Adjusting the share of Ba replaced by Sr until BaAlGeH (P3m1) has the required lattice parameter a

I looked for the share of Ba replaced by Sr at which the lattice parameter a of BaAlGeH (P3m1) hits 4.23 Å (tolerance 0.01 Å), using PBEsol in VASP. Runs are only available at 0, 33.3, 66.7 and 100 %.

First run at 33.3 %, result 4.30 Å. Too high. With one point the direction is unclear, so a second run at 0 % gives 4.33 Å. Wrong direction, so next is 66.7 % on the other side: 4.26 Å. A linear estimate from the last two runs points to about 95 %, so I ran the nearest setting, 100 %: 4.23 Å. That is close enough, so the search stops after four runs.